Which of 14 crystals of space group R-3c has a density of states near the Fermi level of 0.63 states/eV per atom, within 0.02 states/eV per atom? We answer this by calculating the density of states near the Fermi level of one candidate after another with PBEsol in Quantum ESPRESSO 7.5.

Values of mean nearest-neighbour distance for all candidates, known from earlier calculations, are collected in the table below.

| candidate | mean nearest-neighbour distance (Å) |
|---|---|
| Li2Br3 | 2.581 |
| Ru2O3 | 2.010 |
| Li2I3 | 2.825 |
| LaVO3 | 2.057 |
| Ti2O3 | 2.000 |
| V2O3 | 1.948 |
| Cu2Br3 | 2.558 |
| VBO3 | 1.509 |
| NaMoO3 | 2.059 |
| K2Br3 | 3.191 |
| Fe2O3 | 1.869 |
| NaSe3N | 2.072 |
| Ag2I3 | 2.911 |
| LiBiSe3 | 2.525 |

Earlier results for crystals of space group R-3c link a larger mean nearest-neighbour distance to a higher density of states near the Fermi level in most cases, and the candidates are chosen accordingly.

We start with Ti2O3, which gives 0.56 states/eV per atom. Since the result falls short of the target, the next candidate has a larger mean nearest-neighbour distance. This is NaSe3N (2.072 Å), which gives 0.71 states/eV per atom. This is above the target, so a crystal with a smaller mean nearest-neighbour distance is next: Ru2O3, with 2.010 Å. It gives 0.64 states/eV per atom. The search is thus complete after three runs, with this crystal as the result.